## Search among sheets that contain sulfur for a given electron affinity

Which of 9 sheets that contain sulfur has an electron affinity of 4.5 eV, within 0.1 eV? Candidates are calculated one at a time with LDA in Quantum ESPRESSO.

Earlier calculations give the band gap of each candidate:

| candidate | form | band gap (eV) |
|---|---|---|
| ZrS2 | single layer | 0.96 |
| WS2 | 3 layers | 1.09 |
| WMoSe3S | single layer | 1.68 |
| HfS2 | parallel, S over S | 0.90 |
| TaVPbS6 | single layer | 0.49 |
| ZrSeS | turned 180°, S over S | 0.42 |
| SnSeS | single layer | 0.83 |
| MoS2 | 2 layers | 1.17 |
| ZrS3 | single layer | 0.90 |

Among sheets that contain sulfur, earlier results show that a larger band gap mostly goes with a smaller electron affinity. This guides the choice of candidates.

HfS2 comes first and gives 5.5 eV.

Since the value is too high, the next candidate is WMoSe3S, whose band gap is larger (1.68 eV). Result: 3.9 eV.

Since the value is too low, the next candidate is MoS2, whose band gap is smaller (1.17 eV). Result: 4.5 eV.

The search stops here, since this crystal matches 4.5 eV.